Which strain along [001] under uniaxial stress gives BaSnP2O8 (C2/m) a minimum direct gap of 4.914 eV, to within 0.007 eV? Runs with r2SCAN+D3(BJ)-ATM in the unnamed plane-wave code settle the question. You can run the calculation only at 0, +0.8, +1.6 and +2.4 %.

Run one uses 0 % and returns 4.969 eV.

The first value is too high, and the setting behind it already lies at the edge of the range. The remaining candidates all lie on one side, and +1.6 % comes next. It yields 4.902 eV.

Since the results at 0 % and +1.6 % bracket the target, you try +0.8 %, which lies between them, and get 4.936 eV.

No setting reaches the target of 4.914 eV. The neighbouring settings +0.8 % and +1.6 % give results on either side of it, but neither lies within the tolerance. The closer one is +1.6 %, with 4.902 eV. A straight line between the two results crosses the target at about +1.32 %.

The table below lists every run described above, in the order in which they were made.

| strain (%) | minimum direct gap (eV) |
|---|---|
| 0 | 4.969 |
| 1.6 | 4.902 |
| 0.8 | 4.936 |